Tuning of the band gap of ZrHf2S6 (R-3) by biaxial strain in the (0001) plane

The biaxial strain in the (0001) plane at which the band gap of ZrHf2S6 (R-3) reaches 0.74 eV within 0.01 eV is sought. It is determined by LDA calculations with FLEUR MaX-R8.1. The calculations were based on structures previously relaxed with PBE+D3(BJ). Runs are restricted to 0, +0.75, +1.5 and +2.25 %, and no other settings can be used.

A first run is made at +1.5 %, giving 0.70 eV.

Too low. A second run at +2.25 % is needed to establish the direction and gives 0.73 eV. This result lies within the tolerance of the target value, so no further runs were made.